Finding the thickness of a film with (100) faces that gives SrSnP (P4/nmm) the right mean nearest-neighbour distance

At what thickness of a film with (100) faces does SrSnP (P4/nmm) arrive at a mean nearest-neighbour distance of 2.6225 Å, give or take 0.0010 Å? The search below answers this with PBEsol calculations in VASP 6.6.1. Runs are available at 4.3, 6.5, 8.6 and 10.8 Å and at no other settings.

Starting at 6.5 Å, the calculation returns 2.6195 Å. This result is below the target, and one run alone cannot show which way the setting should move, so the next run is made at 8.6 Å, giving 2.6223 Å. The result sits close enough to the target to count as a hit, and the search finishes after two runs.